Screening of crystals that contain calcium by elastic constant C11

Among 9 crystals that contain calcium, a crystal with an elastic constant C11 within 3.00 GPa of 303.44 GPa is sought. Each candidate is calculated in turn with MACE-MPA-0, using MACE.

The formation energy of each candidate, known from earlier calculations, is listed below.

```
candidate             formation energy (eV/atom)
CaMgZr2P4 (P4/mmm)                         -0.99
Ca2LiGaO4 (P4/mmm)                         -2.26
Ba4CaSn5O15 (P4/mmm)                       -2.31
Ca2SiGeO6 (Fm-3m)                          -2.63
SrCaRh3O8 (R3m)                            -1.62
BaCaMg2O4 (P4/mmm)                         -2.52
BaCaHg2O4 (P4/mmm)                         -1.52
CaPbP (P-6m2)                              -0.32
Ca2SbPO6 (Fm-3m)                           -2.14
```

Earlier results for crystals that contain calcium show that those with a higher formation energy mostly have a lower elastic constant C11. This trend guides the choice of candidates.

For the first candidate, Ba4CaSn5O15, the elastic constant C11 comes out as 253.62 GPa. Being below the target, this calls for a lower formation energy. Ca2SiGeO6, at -2.63 eV/atom, gives 304.79 GPa. This crystal satisfies the tolerance and is the one looked for, and the search concludes after two runs.